For WO3 (P6/mmm), we look for the share of W replaced by Mo that brings the shear modulus to 106.76 GPa, allowing a deviation of 0.50 GPa, and we do so by running PBEsol calculations in the unnamed plane-wave code. The only settings at which we can run the calculation are 0, 33.3, 66.7 and 100 %.

We begin at 33.3 %, where the calculation yields 113.83 GPa.

Since the result is too high and one point does not reveal the direction, we try 66.7 % next and obtain 110.27 GPa.

A straight line through the last two runs reaches the target at about 100 %. The nearest available setting is 100 %, which gives 106.63 GPa.

The result therefore lies close enough to the target of 106.76 GPa, and we stop after three runs.